## A target formation energy among crystals of space group R32

Problem: which of 10 crystals of space group R32 has a formation energy of -1.0312 eV/atom, within 0.1000 eV/atom? The formation energy is calculated with PBEsol in VASP, one candidate at a time.

The table gives the mean nearest-neighbour distance of the candidates, taken from earlier calculations.

| candidate | mean nearest-neighbour distance (Å) |
|---|---|
| BeCd5 | 2.875 |
| Co5Mo3 | 2.341 |
| PtRh5B6 | 2.081 |
| Al5Mo | 2.711 |
| LaScAl2O6 | 1.958 |
| ZrAl2PbO6 | 1.971 |
| KBe2BH2O3 | 1.559 |
| LiAgOs2O6 | 1.980 |
| LaAl2InO6 | 1.971 |
| AlAu5 | 2.852 |

In earlier results for crystals of space group R32, the mean nearest-neighbour distance and the formation energy mostly rise together: a larger mean nearest-neighbour distance, a higher formation energy. This trend guides the search among the candidates.

We start with ZrAl2PbO6. The result is -2.6648 eV/atom.

The last result is too low, so the next candidate has a larger mean nearest-neighbour distance: Co5Mo3, with 2.341 Å. It gives 0.0909 eV/atom.

A straight line through the last two results puts the target at a mean nearest-neighbour distance of about 2.190 Å. Of the remaining candidates, PtRh5B6 comes nearest (2.081 Å). It gives -0.3551 eV/atom.

Too high, so a smaller mean nearest-neighbour distance is chosen: LiAgOs2O6, at 1.980 Å. Result: -0.9886 eV/atom.

This is the crystal that was looked for. The search took four runs.